In this exercise, the minimum direct gap of 11 films that contain nitrogen is calculated candidate by candidate with PBEsol in SIESTA, until one is found at 0.55 eV within 0.08 eV. We begin from the values of mean nearest-neighbour distance found in earlier calculations, which are given for each candidate in the table.

| candidate | crystal structure | film | mean nearest-neighbour distance (Å) |
|---|---|---|---|
| BN(11-20) | wurtzite | 3.8 Å | 1.47 |
| Ga2PN(11-20) | P3m1 | 7.0 Å | 2.02 |
| LiZnN(110) | – | 10 Å, Li at the surface | 2.07 |
| Ca2NCl(11-20) | P-3m1 | 3.6 Å | 2.29 |
| ScAlN2(110) | P4/mmm | 6.4 Å | 2.07 |
| TaSeN(010) | P2_1/c | 5.7 Å | 2.14 |
| Zn2NCl(010) | Pna2_1 | 3.6 Å | 1.95 |
| InN(11-20) | wurtzite | 3.6 Å | 2.08 |
| ScN(110) | rock salt | 9.6 Å | 2.11 |
| Si3N4(0001) | P6_3/m | 5.9 Å | 1.68 |
| Li3N(10-10) | P6/mmm | 12.5 Å | 2.03 |

Among films that contain nitrogen, a larger mean nearest-neighbour distance has mostly gone together with a smaller minimum direct gap in earlier results. We use this tendency to choose among the candidates.

Starting with InN(11-20), we obtain 1.54 eV. The result exceeds the target. We therefore turn to TaSeN(010), whose mean nearest-neighbour distance is larger at 2.14 Å, and obtain 0.49 eV. The result matches the target of 0.55 eV within the tolerance, so this is the crystal we were looking for.